**Crystals of two elements selected by their Debye temperature**

Using MACE-MPA-0 in MACE, we calculate the Debye temperature of 10 crystals of two elements one at a time until one reaches 480.5 K, within 9.0 K.

Each candidate's volume per atom is known from earlier calculations. These values are shown below.

| candidate | volume per atom (Å³) |
|---|---|
| CoCu3 (Imm2) | 11.71 |
| FeRu (CsCl type) | 13.02 |
| WMo (CsCl type) | 15.84 |
| Sc3S2 (R-3m) | 19.50 |
| V3C2 (Pnma) | 9.75 |
| HfSi2 (Cmcm) | 16.12 |
| Na3P (ReO3 type) | 41.00 |
| PtSb2 (Pa-3) | 23.45 |
| CoAg (P-3m1) | 14.74 |
| CoRh (Fd-3m) | 13.01 |

Earlier results for crystals of two elements show that those with a larger volume per atom mostly have a lower Debye temperature. This trend guides the choice among the candidates.

The search starts with Na3P, whose Debye temperature is found to be 266.9 K. This is too low, so a crystal with a smaller volume per atom is chosen next: PtSb2, with a volume per atom of 23.45 Å³. It gives 247.3 K. Against the guiding tendency, PtSb2 ends up further from the target, a reminder that the volume per atom is not all that counts. We carry on. Being below the target, this result leads us to V3C2, which has a smaller volume per atom of 9.75 Å³. The calculation returns 722.3 K. A straight line through the last two results puts the target at a volume per atom of about 16.72 Å³. Among the remaining candidates, HfSi2 comes nearest, at 16.12 Å³, and it gives 485.1 K. The search thus ends with this crystal, which matches the target of 480.5 K within the tolerance. In total it took four runs.